Tuning the lattice parameter b of Hf3TiO8 (Immm) by share of Hf replaced by Zr

The goal is a lattice parameter b of 6.760 Å for Hf3TiO8 (Immm), within 0.002 Å. We vary the share of Hf replaced by Zr and calculate with PBEsol in Quantum ESPRESSO 7.5. Calculations are available only at 0, 33.3, 66.7 and 100 %.

The first run, at 0 %, gives 6.719 Å. The search began at an end of the available settings. That result falls short of the target. The next candidate is 33.3 %, on the only side left. It yields 6.730 Å. The direction is right. The step was not large enough, so we continue to 66.7 %. It gives 6.749 Å. A straight line through the last two runs reaches the target at about 86 %. The nearest available setting is 100 %. It gives 6.761 Å. The target is reached within the tolerance. In total, four runs were made.

Below, the runs appear in the order in which they were carried out.

```
share replaced (%)  b (Å)
0                   6.719
33.3                6.730
66.7                6.749
100                 6.761
```